Which biaxial strain in the (001) plane brings the volume per atom of SiGeO4 (C2) to 16.67 Å³? We accept anything within 0.01 Å³. To find out, we run PBEsol in VASP 6.6.1. There are runs at -1, -0.5, 0, +0.5 and +1 %. Those are the only settings we can use.

The search begins at 0 %, which gives 16.58 Å³. Right now we are too low. From physics, stretching a crystal usually gives it more volume. So the next run should use +1 %. That run gives 16.76 Å³.

A linear estimate from the last two points puts the target near +0.50 %. We run at +0.5 %, the closest available setting. That gives 16.67 Å³. This is close enough to 16.67 Å³. We are done, after three runs.